The question here is which of 10 crystals that contain platinum has a Debye temperature of 279.48 K, within 3.00 K. The Debye temperature is calculated with EAM in LAMMPS, one candidate at a time. Below we list the mean atomic mass of all candidates, which is already known.

| candidate | structure | mean atomic mass (u) |
|---|---|---|
| CoNiPt | P2/m | 104 |
| Pd2Pt7 | P-31m | 175 |
| CoNiPt2 | P3m1 | 127 |
| FeNi5Pt2 | P4/mmm | 92 |
| Ni2PdPt2 | Cm | 123 |
| CoNi6Pt | Fm-3m | 76 |
| Co7Pd6Pt | P4/mmm | 89 |
| Co5CuPt2 | P3m1 | 94 |
| Co2NiPt | Cmmm | 93 |
| Co2PdPt | P2_1/m | 105 |

Earlier results for crystals that contain platinum show that those with a higher mean atomic mass mostly have a lower Debye temperature. This guides the choice of the next candidate.

We begin with Pd2Pt7, which gives 247.78 K.

Being below the target, this points to a lower mean atomic mass, so we try CoNiPt2 at 127 u. It yields 277.70 K.

This is the crystal that was sought, so the search ends here.